The search looks among 10 crystals that contain nitrogen for one with a Debye temperature of 257.31 K, to within 20.00 K. Candidates are calculated one after the other with PBEsol in the unnamed plane-wave code. For each candidate, the volume per atom is already known from earlier calculations:

| candidate | structure | volume per atom (Å³) |
|---|---|---|
| Ga3In2N5 | C2 | 12.87 |
| TiTaCN | Pmm2 | 10.54 |
| LiCSN | R3m | 20.36 |
| TaV2N3 | R32 | 9.19 |
| Ta2Nb2CN | P3m1 | 13.52 |
| TaNbN | P3m1 | 13.32 |
| Ge2SnN4 | R3m | 11.07 |
| Sc4InN5 | Immm | 11.43 |
| ZrHf2AlN | Cmc2_1 | 16.61 |
| AlIn3As3N | P3m1 | 23.37 |

Among crystals that contain nitrogen, a larger volume per atom has mostly gone with a lower Debye temperature in earlier results, and the search uses this as a guide.

For the first candidate, TiTaCN, the result is 554.74 K. Since the value is too high, the search turns to a larger volume per atom, choosing ZrHf2AlN (16.61 Å³). It gives 413.70 K. A straight line through the last two results puts the target at a volume per atom of about 23.34 Å³. Among the crystals left, AlIn3As3N comes nearest, at 23.37 Å³, and gives 263.58 K. This is the crystal the search was looking for, found after three runs.